Selecting from crystals that contain lithium by band gap

Among 11 crystals that contain lithium, one with a band gap of 1.080 eV, within 0.100 eV, is sought. Candidates are calculated one at a time with rSCAN in VASP. Before these calculations, all structures had been relaxed with r2SCAN. The mean atomic mass of each candidate is already known:

```
candidate    structure  mean atomic mass (u)
Li4HN           I4_1/a                   7.1
Li7VAs4           C2/c                  33.3
Li7TaAs4          C2/c                  44.1
LiLaBi2         P4/nmm                 141.0
LiLa2Rh2        P4/mbm                  98.1
Li2NiO2           Immm                  20.9
LiV2O4          spinel                  24.7
LiTaS2        P6_3/mmc                  63.0
LiInO           P4/mmm                  45.9
Li7Mn4IrO12         C2                  27.2
Li6VCl8          Fm-3m                  25.1
```

Earlier results for crystals that contain lithium show that those with a higher mean atomic mass mostly have a smaller band gap, and this guides the choice.

The first calculation, for LiInO, gives 0.000 eV.

Too low, so the search moves to a lower mean atomic mass. Li2NiO2, at 20.9 u, gives 1.122 eV.

It is therefore the crystal that was sought, and no further candidates need checking.